Screening crystals of three elements for a set formation energy

Among 10 crystals of three elements, we are looking for one whose formation energy is -0.42 eV/atom, to within 0.06 eV/atom. Each candidate is calculated in turn with PBEsol in GPAW.

Here is the mean atomic mass of each candidate, known before the search begins.

```
candidate     structure  mean atomic mass (u)
Y3Zn2Ag           P-3m1                 84.22
Sn2Se6C            C222                 80.36
Mg6SiO8          P6_3mc                 20.13
MnCoP2           Pmn2_1                 43.95
Na2CuCl3          P-3m1                 35.98
SnSiO4             Fmmm                 35.13
Y2MgSe4          spinel                 74.00
ZnAlPd     half-Heusler                 66.26
MgPdBi     half-Heusler                113.23
Nb2AsP               Cm                 72.93
```

Earlier results for crystals of three elements show that those with a higher mean atomic mass mostly have a higher formation energy as well. We use this to guide the choice among the candidates.

The first candidate is Y3Zn2Ag, and its formation energy comes out at -0.35 eV/atom. That is too high, so next we take a crystal with a lower mean atomic mass: Sn2Se6C, whose mean atomic mass is 80.36 u. It gives 0.30 eV/atom. Sn2Se6C did not behave as the rule of thumb suggested: its result moved away from the target. So the mean atomic mass is not the whole story, and we keep searching. We are too high, which points to a crystal with a lower mean atomic mass. With 43.95 u, MnCoP2 fits, and it gives -0.75 eV/atom. From a straight line through the previous two results, the target should sit at a mean atomic mass near 55.39 u. The best match left is ZnAlPd, whose mean atomic mass is 66.26 u, and it gives -0.40 eV/atom. That makes this crystal the one we wanted, and the search is done.